Target: a density of 6.499 g/cm³ ± 0.080 g/cm³, sought among 14 crystals that contain gallium. Each candidate is a separate vdW-DF-cx calculation in SIESTA. The table below gives the known mean atomic mass for every candidate.

```
candidate    structure  mean atomic mass (u)
GaInAs2            R3m                  83.6
GaIn3AsP3           Pm                  72.8
GaN        zinc blende                  41.9
Ga4AsPN2         P-42m                  51.6
GaInTe2           R-3m                 109.9
GaAgTe2         I4/mcm                 108.2
AlGa2As2N           Cm                  55.0
Ga4SiPb            R3m                  85.7
LiGaTe2         I4/mcm                  83.0
GaGe       zinc blende                  71.2
Ga2InN3           P3m1                  49.4
AlGa2As3         I-4m2                  65.2
GaBN2            P-6m2                  27.1
GaSBr             Pmmn                  60.6
```

Earlier results for crystals that contain gallium show that those with a higher mean atomic mass mostly have a higher density, and this guided the choice of candidates. The search begins with AlGa2As3, whose density comes out at 4.582 g/cm³. As the result falls short of the target, the next candidate has a higher mean atomic mass. GaInTe2 (109.9 u) yields 6.490 g/cm³. This crystal meets the target within the tolerance, and the search finished after two runs.